For AlIn5As6 (Cm), we seek the share of As replaced by Sn at which the lattice parameter a comes to 22.100 Å within 0.010 Å, using PET-MAD-S 1.6+D3(BJ) calculations in UPET. Calculations are available only at 0, 4.17, 8.33 and 16.67 %, so the answer must be chosen from these settings.

Starting at 16.67 % gives 22.348 Å.

The opening run, at the outermost setting, returned a value that is too high. The remaining candidates all lie on one side of it, so 8.33 % follows, with a result of 22.172 Å.

A linear estimate from the last two results puts the target at about 4.9 %, so the run is made at 4.17 %, the closest setting available, and gives 22.103 Å.

The target of 22.100 Å is thereby reached within the tolerance, after three runs in total.